**Matching a required Debye temperature within crystals of two elements**

Among 9 crystals of two elements, which one has a Debye temperature of 590.1 K to within 20.0 K? I find out by calculating candidates one by one with optB88-vdW, in SIESTA 5.4.2. The mean nearest-neighbour distance of each candidate is known from earlier calculations and is listed below.

| candidate | mean nearest-neighbour distance (Å) |
|---|---|
| ZrN (rock salt) | 2.3034 |
| NaCu2 (cubic Laves) | 2.6895 |
| GaN (zinc blende) | 1.9757 |
| NaBi (P4/mmm) | 3.4446 |
| HgTe (NiAs type) | 3.0859 |
| IrO2 (I4_1/amd) | 1.9889 |
| NbP (I4_1md) | 2.5551 |
| InF3 (R-3c) | 2.1095 |
| LiMg (CsCl type) | 2.9710 |

In earlier results for crystals of two elements, crystals with a larger mean nearest-neighbour distance mostly had a lower Debye temperature. I rely on this when picking the next candidate.

I start with NaCu2 and obtain 348.8 K. Since the result lies below the target, I choose a candidate with a smaller mean nearest-neighbour distance. It is IrO2 (1.9889 Å), and the result is 389.4 K. Too low. I therefore pick GaN, whose mean nearest-neighbour distance is smaller at 1.9757 Å, and obtain 582.6 K. This is the crystal I was looking for.